For 11 crystals of space group Im-3, the elastic constant C11 is calculated successively with PET-OMat-S in UPET until one is found with a value of 153.43 GPa, within 4.00 GPa. Earlier calculations provide the formation energy of each candidate, as listed in the following table.

\begin{tabular}{lr}
\hline
candidate & formation energy (eV/atom) \\
\hline
CaRu4Sb12 & -0.2550 \\
NbGa12 & -0.0473 \\
CaCu4Sb12 & -0.0223 \\
NaNi4Sb12 & -0.1648 \\
Ga12Mo & -0.0253 \\
NaCo4Sb12 & -0.1892 \\
TaAl12 & -0.0704 \\
TiGa12 & -0.0802 \\
Ga12W & 0.0266 \\
LuFe4P12 & -0.5921 \\
NbAl12 & -0.0937 \\
\hline
\end{tabular}

For crystals of space group Im-3, the elastic constant C11 has been found in most cases to decrease as the formation energy increases, which informs the selection of the next candidate.

The search begins with CaCu4Sb12, for which the calculation gives 89.60 GPa. This result is too low, so a crystal with a lower formation energy is taken next: NaNi4Sb12, whose formation energy is −0.1648 eV/atom. It gives 131.10 GPa. A linear estimate based on the last two calculations gives a formation energy of approximately −0.2415 eV/atom. The search continues with CaRu4Sb12, whose formation energy of −0.2550 eV/atom is the nearest available, and obtains 155.51 GPa. The result matches the target of 153.43 GPa, so this crystal is the one sought, found after three runs.